### Adjustment of biaxial strain in the (001) plane to meet a density specification for HfTiCN (P4/mmm)

To find the biaxial strain in the (001) plane that brings the density of HfTiCN (P4/mmm) to 9.67 g/cm³ (within 0.01 g/cm³), a series of PET-OMAD-S calculations was run in UPET. Runs are available only at 0, +0.5, +1 and +1.5 %.

The first run, at 0 %, gives 9.75 g/cm³. At this stage the value is too high. Given that stretching a crystal usually lowers its density, +1 % is the setting to try. It returns 9.59 g/cm³. From the last two points, a linear estimate places the target at about +0.50 %. The run at +0.5 %, the closest setting, returns 9.67 g/cm³. This lies within tolerance of the target of 9.67 g/cm³, and the search ends after three runs.